This brief records a search for the biaxial strain in the (0001) plane that brings the mean nearest-neighbour distance of ThGa2 (P6/mmm) to 2.731 Å, to within 0.003 Å, using PET-OMat-S as implemented in UPET. The runs were restricted to -1.5, -0.75, 0, +0.75 and +1.5 %, and no other settings can be evaluated.

The first run, at +1.5 %, gives 2.757 Å. At this stage the result is too high. It is known that stretching a crystal usually moves its atoms apart. The search therefore moves to 0 %, where the value is 2.730 Å. The value is sufficiently close to the target of 2.731 Å, and the search is complete after two runs. By interpolation, a value of precisely 2.731 Å corresponds to roughly +0.056 %.